Which of 15 sheets that contain bismuth has an electron affinity of 4.280 eV, within 0.050 eV? The electron affinity is calculated with LDA in GPAW, one candidate at a time. The crystal structures were relaxed beforehand with r2SCAN+D3(BJ). The band gap of each candidate, known from earlier calculations, is listed below.

```
candidate                    form  band gap (eV)
Bi2S2O                   2 layers          0.613
BiBr3                    2 layers          2.715
BiSbSe3                  2 layers          0.341
Bi2S3                    2 layers          0.688
BiSbTe3              single layer          0.735
BiI3                     2 layers          2.359
SrBiS2F              single layer          0.739
Bi2Sb4Te9            single layer          0.727
BiSb3Se6             single layer          0.516
Bi2Se3                   3 layers          0.376
BiSb5Te9                 2 layers          0.468
Bi2TeSe2     parallel, Se over Te          0.671
Bi3SbTe3Se3          single layer          0.783
BiSbS2I2                 2 layers          1.495
BiSbTe2Se            single layer          0.722
```

Earlier results for sheets that contain bismuth show that those with a larger band gap mostly have a smaller electron affinity. This trend guides the choice of candidates.

We start with Bi2Se3, which gives 5.447 eV. The result exceeds the target. The next candidate therefore has a larger band gap: BiI3 (2.359 eV), which gives 4.277 eV. With a result inside the tolerance, this is the crystal sought, found after two runs.